This search looks for a formation energy of −2.69 eV/atom, within 0.07 eV/atom, among 11 crystals of space group Imm2 that contain oxygen. Each candidate is calculated in turn, using PBEsol in VASP 6.6.1.

Earlier calculations provide the volume per atom for all candidates, as listed here.

```
candidate     volume per atom (Å³)
Rb2Al2As2O7                 17.924
Sn2Pb4Bi2O13                15.066
KYCrO3                      13.196
TaNbCr2O8                   10.722
KCrBiO3                     14.683
Ta2AlRhO8                   10.696
CaSc2TiO6                   12.031
MgSc2ZnAl2O8                10.671
ZrHfTiSiO8                  10.785
CrReW2O12                   13.439
HfTiTaO6                    10.015
```

Among crystals of space group Imm2 that contain oxygen, a larger volume per atom mostly goes with a higher formation energy. Earlier results show this, and the search uses it.

We start with Ta2AlRhO8. It gives −2.51 eV/atom. Too high. We pick a candidate with a smaller volume per atom, HfTiTaO6 (10.015 Å³). The result is −3.05 eV/atom. A straight line through the last two results points to a volume per atom of about 10.469 Å³. So MgSc2ZnAl2O8, with 10.671 Å³, is next. This gives −3.01 eV/atom. No crystal was found. The volume per atom of the wanted crystal is expected to lie between 10.671 Å³ and 10.696 Å³, given the results and the rule that guided the search. None of the remaining candidates falls there. The nearest value came from Ta2AlRhO8: −2.51 eV/atom. The search used three runs in total.